### AlIn2Sb2As (P3m1) with the pressure varied to match a required volume per atom

For AlIn2Sb2As (P3m1), the question was which pressure would bring the volume per atom to 27.8 Å³, within 0.1 Å³. Runs with PBEsol in VASP 6.6.1 were made to settle it. Calculations were limited to the settings 0, 2, 4 and 6 GPa.

At 2 GPa, the first calculation gave 29.5 Å³. At this stage the value was too high. It is known that pressure lowers the volume per atom. The search therefore continued with 4 GPa, and the result was 28.6 Å³. According to a straight line through the two latest points, the target lay near 5.8 GPa. A run at 6 GPa, as close to this as possible, gave 27.8 Å³. The run at 6 GPa gave 27.8 Å³, which was within the tolerance, so the search ended there.